Finding a crystal with a given Debye temperature among crystals of space group P3m1 that contain sulfur

I search 10 crystals of space group P3m1 that contain sulfur for a Debye temperature of 321.73 K, within 4.00 K, calculating each candidate in turn with PET-OMat-S in UPET 0.3.1.

For every candidate, the mean atomic mass is known in advance and given below.

```
candidate	mean atomic mass (u)
Mg4Te2SeS	57.9
Mg2Cd4Se3S3	69.3
MgCd2Se2S	73.2
Ge3TeSeS	76.1
Mg3Cd3SeS5	54.1
Mg2Hg2SeS3	78.1
MnCrSeS	54.5
Mg3Zn3SeS5	42.4
MgCdSeS	61.9
Mg3Hg3SeS5	76.2
```

The choice follows what earlier results show for crystals of space group P3m1 that contain sulfur, namely that the Debye temperature tends to fall as the mean atomic mass rises. The search begins with MgCd2Se2S. Its Debye temperature is 286.87 K. Below the target. A crystal with a lower mean atomic mass comes next, MgCdSeS with 61.9 u, giving 232.27 K. The rule of thumb fails for MgCdSeS: its result is further from the target. So the mean atomic mass does not settle it, and I keep searching. Since the result is too low, Mg3Zn3SeS5, whose mean atomic mass is lower at 42.4 u, was calculated next, giving 322.62 K. That matches the target of 321.73 K within the tolerance, and I stop after three runs.